At what biaxial strain in the (001) plane does the mean nearest-neighbour distance of LuCrO3 (Pnma) reach 2.0490 Å, within 0.0008 Å? Calculations with PET-OMat-S in UPET 0.3.1 are used to answer this. The available settings are limited to 0, +1, +2 and +3 %.

The first run, at 0 %, gives 2.0431 Å. It is known that stretching a crystal usually moves its atoms apart. With the value so far too low, the search moves to +2 %, which yields 2.0539 Å.

A linear estimate from the last two runs places the target near +1.1 %. The closest setting that can be run is +1 %, and it gives 2.0486 Å. This meets the target of 2.0490 Å within the tolerance, and no further runs are needed.